To identify which of 11 crystals of three elements has a bulk modulus of 109 GPa within 7 GPa, we calculate the candidates one at a time with MACE-MPA-0 in MACE.

The table below lists the volume per atom of each candidate from earlier calculations.

\begin{tabular}{lrr}
\hline
candidate & structure & volume per atom (Å³) \\
\hline
MgGeO3 & R32 & 10.0 \\
Li6CdCl8 & Fm-3m & 19.1 \\
Ti2NiSi6 & Immm & 15.3 \\
LaYSe3 & P3m1 & 28.9 \\
Ti4Al6Co7 & Im-3m & 13.5 \\
ScInO3 & P6\_3/mmc & 13.2 \\
IrWO4 & P2\_1/c & 11.6 \\
Ta3Nb3In2 & Pmm2 & 18.8 \\
Zr2HfO & C2/c & 18.0 \\
WMo7N8 & P-6m2 & 9.9 \\
Ti4SiGe3 & Cm & 17.2 \\
\hline
\end{tabular}

Earlier results for crystals of three elements show that those with a larger volume per atom mostly have a lower bulk modulus, and this trend guides the choice among the candidates. We start with Ti2NiSi6, whose bulk modulus comes out at 125 GPa. The value exceeds the target, and we choose Zr2HfO, whose volume per atom is larger at 18.0 Å³. It gives 147 GPa. The calculation for Zr2HfO runs against the rule of thumb and moves away from the target, so factors besides volume per atom play a role. We continue. To bring the value down, we select Li6CdCl8, whose volume per atom of 19.1 Å³ is larger, and obtain 32 GPa. The value falls short of the target, and we choose Ta3Nb3In2, whose volume per atom is smaller at 18.8 Å³. It gives 115 GPa. This crystal is the one sought, and the search ends.